**Biaxial strain in the (001) plane required for a target density in TiVCo2Si2 (Pmn2_1)**

The target is a density of 6.23 g/cm³ for TiVCo2Si2 (Pmn2_1), within 0.01 g/cm³, and the setting to be found is the biaxial strain in the (001) plane. All runs use PET-MAD-S 1.6 in UPET 0.3.1. Calculations can be run only at the following settings: -1.5, -0.75, 0, +0.75 and +1.5 %.

A first run at +0.75 % gives 6.12 g/cm³.

With the result too low, the choice of the next setting follows from the fact that stretching a crystal usually lowers its density. Running -0.75 % gives 6.23 g/cm³. That result is close enough to 6.23 g/cm³, and the search stops.